Among 8 crystals of space group Pna2_1 that contain oxygen, the aim is to find one with a minimum direct gap of 5.01 eV, within 0.10 eV, calculating one candidate at a time with PBEsol in the unnamed code. For all candidates, the known mean atomic mass is given in the following table.

| candidate | mean atomic mass (u) |
|---|---|
| Al2O3 | 20.4 |
| Ga2O3 | 37.5 |
| NaGaO2 | 31.2 |
| Sc2O3 | 27.6 |
| GaCuO2 | 41.3 |
| NbSbO4 | 46.4 |
| LiGaO2 | 27.2 |
| SiO2 | 20.0 |

Among crystals of space group Pna2_1 that contain oxygen, a higher mean atomic mass has mostly gone with a smaller minimum direct gap in earlier results, and the choice of candidates follows this. First, NbSbO4 is calculated, giving a minimum direct gap of 2.72 eV. The result is too low, so the next candidate should have a lower mean atomic mass: NaGaO2, at 31.2 u, which gives 2.91 eV. Since the value is too low, a crystal with a lower mean atomic mass is chosen next. This is Al2O3, with 20.4 u, and it gives 4.95 eV. With this result inside the tolerance, the search among crystals ends after three runs.